The target is a maximum zone-centre phonon frequency without LO shift of 332.13 cm⁻¹ for CsCdF3 (cubic perovskite), within 1.00 cm⁻¹. To find the biaxial strain in the (111) plane that gives it, runs with PBE in VASP were made. For this search, the permitted settings are 0, +1, +2 and +3 % and no others.

Starting at 0 %, the calculation yields 341.24 cm⁻¹.

A value that is too high, from a first run at an extreme setting, leaves settings on one side only. Next in line was +2 %, which gave 323.53 cm⁻¹.

According to a straight line through the last two runs, about +1.0 % should meet the target. The run at +1 %, the closest setting, gives 332.64 cm⁻¹.

This lies within the tolerance, and the search ends here.